This section follows a search for the strain along [001] under uniaxial stress that gives SiGeO4 (I4_1md) a uniaxial stress of -11.2 GPa, within 1.0 GPa, the uniaxial stress being calculated with PET-MAD-S 1.6 in UPET 0.3.1. Only the settings -2, -1, +1 and +2 % are open to calculation, which means that the value in question has to be located within this fixed set.

Starting at +2 %, one obtains 9.9 GPa. It is known that more stretching needs more tensile stress. With the current value too high, this fixes the side on which the search must continue, and the run with +1 % returned 5.1 GPa.

A linear estimate from the last two results places the target at about -2.4 %, so the next run is made at -2 %, the closest setting available, and gives -11.4 GPa. With this value inside the tolerance, the search comes to an end.